Search among crystals of four elements for a specified volume per atom

Using VASP with PBE, the volume per atom is calculated for candidates from 8 crystals of four elements, one at a time, until one reaches 13.714 Å³ within 0.400 Å³. The mean atomic mass is already known for every candidate and is listed below.

\begin{tabular}{lrr}
\hline
candidate & structure & mean atomic mass (u) \\
\hline
HfTiSi2Ge2 & F222 & 71.3 \\
Cu2AuPdSn4 & Pmm2 & 113.2 \\
Sr5Sb2PO12 & P-1 & 45.2 \\
La2MnPdSi2 & P2\_1/c & 82.6 \\
Zn4TeSe2S & Pmm2 & 72.4 \\
Zr2TaNbN4 & P-6m2 & 64.0 \\
HfV2IrO8 & C2/m & 50.0 \\
ZrTi2V2N5 & Cm & 35.9 \\
\hline
\end{tabular}

Previous results show a tendency, within crystals of four elements, for a higher mean atomic mass to go with a larger volume per atom. This informs the order in which candidates are examined.

Zn4TeSe2S is taken first, and its volume per atom is 24.050 Å³. With the value above the target, a candidate with a lower mean atomic mass is needed, and ZrTi2V2N5 (35.9 u) gives 9.861 Å³. A straight line through the two most recent results gives an estimated mean atomic mass of 45.8 u for the target. Sr5Sb2PO12, whose mean atomic mass of 45.2 u is the nearest available, gives 14.120 Å³. No crystal meeting the requirement was identified. The results gathered so far, together with the selection rule, indicate a mean atomic mass in the range 35.9 u to 45.2 u. There is no untried candidate in that range. Of the crystals examined, Sr5Sb2PO12 came nearest, at 14.120 Å³.